**Selecting crystals that contain tin by their volume per atom**

Among 13 crystals that contain tin, we searched for one with a volume per atom of 31.5 Å³ to within 0.6 Å³. Each candidate was calculated in turn with rev-vdW-DF2 as implemented in VASP 6.6.1.

The candidates and their known mean atomic mass are listed below.

| candidate | structure | mean atomic mass (u) |
|---|---|---|
| SnPbTe2 | Pmn2_1 | 145 |
| ZnSn2O3 | Cmme | 58 |
| Sn8SeS7 | Fmm2 | 78 |
| ZnGe2SnO5 | P3m1 | 45 |
| Sn4Te3Se5 | P3m1 | 104 |
| VGaSn2 | R3m | 90 |
| GeSnSb4Te8 | C2/m | 121 |
| PtSnSe2S2 | P2_1/m | 89 |
| HfSn3Se5S3 | P3m1 | 85 |
| SrSnF4 | P4/nmm | 47 |
| Nb2Sn2SeS7 | P3m1 | 61 |
| ZnSnPbS3 | P3m1 | 81 |
| SnPb5O8 | P-1 | 92 |

Among crystals that contain tin, a higher mean atomic mass mostly goes with a larger volume per atom, according to earlier results. We use this to guide the search.

Sn4Te3Se5 was calculated first and gave a volume per atom of 27.5 Å³. With the result below the target, we turned to GeSnSb4Te8, whose mean atomic mass of 121 u is higher. It yielded 31.8 Å³. It is therefore the crystal that was looked for. The search required two runs.